The task is to find the biaxial strain in the (110) plane at which FeSi (P2_13) has a minimum direct gap of 1.40 eV, to within 0.01 eV. The calculations use HSEsol in VASP. The crystal structures were relaxed beforehand with a different method, HSE06. Keep in mind that runs are possible only at -4.5, -3, -1.5 and 0 %.

We begin with 0 %, which gives 1.45 eV. The first run used a setting at one end of the range, and its value came out too high. That leaves only settings on one side, so the next run uses −3 %, which gives 1.40 eV. This matches the target of 1.40 eV within the tolerance, so the search stops after two runs.